Crystals of the CdI2 type screened for a given density

The density was to come to 6.6 g/cm³, within 0.1 g/cm³, for one of 9 crystals of the CdI2 type. The candidates were calculated singly with LDA in CP2K.

For all candidates the mean atomic mass was known in advance:

```json
[
  {"candidate": "VS2", "mean atomic mass (u)": 38.4},
  {"candidate": "MgI2", "mean atomic mass (u)": 92.7},
  {"candidate": "SnSe2", "mean atomic mass (u)": 92.2},
  {"candidate": "Al2Ga", "mean atomic mass (u)": 41.2},
  {"candidate": "ZrS2", "mean atomic mass (u)": 51.8},
  {"candidate": "TiTe2", "mean atomic mass (u)": 101.0},
  {"candidate": "CaSi2", "mean atomic mass (u)": 32.1},
  {"candidate": "SiSe2", "mean atomic mass (u)": 62.0},
  {"candidate": "Al2In", "mean atomic mass (u)": 56.3}
]
```

The candidates were ordered using earlier results for crystals of the CdI2 type: in those, a higher mean atomic mass mostly meant a higher density.

First, ZrS2 was calculated: 4.1 g/cm³.

The value was below the target. A higher mean atomic mass was needed, and TiTe2, at 101.0 u, gave 6.6 g/cm³.

This one fell within the tolerance and was taken as the result of the search for 6.6 g/cm³.